Screening films with (001) faces for a target electron affinity

Task: among 10 films with (001) faces, locate one whose electron affinity lies within 0.1 eV of 1.3 eV. Each candidate gets its own PBE calculation in VASP.

The mean nearest-neighbour distances of the candidates come from earlier calculations and are listed below.

| candidate | crystal structure | film | mean nearest-neighbour distance (Å) |
|---|---|---|---|
| LaLuO3(001) | P2_1/m | 13.3 Å | 2.239 |
| Ba2HfO4(001) | I4/mmm | 20.3 Å | 2.285 |
| YTaO4(001) | P2_1/c | 7.5 Å | 1.964 |
| LaNbO4(001) | I4_1/a | 11.7 Å | 1.964 |
| MgTa2O6(001) | P4_2/mnm | 9.3 Å | 1.896 |
| ZrHfO4(001) | P2_1/c | 10.8 Å | 2.019 |
| YN(001) | rock salt | 12.3 Å | 2.376 |
| Si5Te2O8(001) | – | 9 Å, Te at the surface | 1.718 |
| KNaTe(001) | Pnma | 4.7 Å | 3.141 |
| MgSiO3(001) | C2/m | 22.2 Å | 1.708 |

For films with (001) faces, earlier results link a larger mean nearest-neighbour distance to a smaller electron affinity in most cases. That guides which candidate comes next. First candidate: LaNbO4(001). Its electron affinity comes out at 3.0 eV. The result lies above the target. Next is YN(001), whose mean nearest-neighbour distance is larger (2.376 Å), and it yields 3.0 eV. That is too high, so we move to a crystal with a larger mean nearest-neighbour distance: KNaTe(001), at 3.141 Å. It gives 1.3 eV. This crystal fits 1.3 eV, so the search closes after three runs.